Using GPAW 26.7.0 at the PBEsol level, we searched for the pressure giving WGePbO6 (P2) a minimum direct gap of 3.29 eV, within 0.04 eV. Calculations can only be run at the following settings: 0, 0.5, 1 and 2 GPa.

We started at 1 GPa, which gives 3.38 eV. The value is above the target. With only one point the direction is unclear, so a second run at 0 GPa was made, giving 3.65 eV. Wrong direction: the other side, at 2 GPa, yields 3.17 eV. No setting meets the tolerance. The target of 3.29 eV lies between the results for the neighbouring settings 1 GPa and 2 GPa, but neither is close enough. The closer is 1 GPa, at 3.38 eV. A straight line between the two results reaches the target at about 1.43 GPa.

Every run mentioned above appears in the table that follows, listed in order of calculation.

| pressure (GPa) | minimum direct gap (eV) |
|---|---|
| 1 | 3.38 |
| 0 | 3.65 |
| 2 | 3.17 |